Which of 12 crystals that contain nickel has a mean nearest-neighbour distance of 2.1320 Å, within 0.0200 Å? The mean nearest-neighbour distance is calculated with MACE-MPA-0+D3(BJ) in MACE, one candidate at a time.

The mean atomic mass is already known for each candidate and is listed in the following table.

```
candidate       structure  mean atomic mass (u)
TiNiGe               Pnma                  59.7
HfNiGe       half-Heusler                 103.3
TiNiSi       half-Heusler                  44.9
TiNiCl6                R3                  39.9
NiPS3                C2/m                  37.2
Li2NiH4            I4/mmm                  10.9
NiRuSi2              P2_1                  54.0
Ti2Ni2SiGe          P-4m2                  52.3
ZrTi3Ni4Ge4         P-43m                  63.3
Ti4Ni4SiGe3         P-43m                  56.0
ZrTiNi2Ge2          P-4m2                  67.0
NiICl                 R3m                  73.7
```

Previous results for crystals that contain nickel reveal that the mean atomic mass and the mean nearest-neighbour distance tend to rise together, those with a higher mean atomic mass mostly having a larger mean nearest-neighbour distance. This helps to narrow the search.

The search starts with Li2NiH4, which gives 1.6831 Å.

With the value below the target, NiRuSi2 is chosen for its higher mean atomic mass of 54.0 u. Its result is 2.3416 Å.

A linear estimate from the last two results gives a mean atomic mass of about 40.3 u. TiNiCl6 is nearest among those left. Its mean atomic mass is 39.9 u, and it gives 2.3545 Å.

Despite its mean atomic mass, TiNiCl6 leaves the value further from the target than before. The guide is imperfect, and the search goes on from here. With the value above the target, NiPS3 is chosen for its lower mean atomic mass of 37.2 u. Its result is 2.1185 Å.

That matches the target of 2.1320 Å, so this crystal is the one being looked for.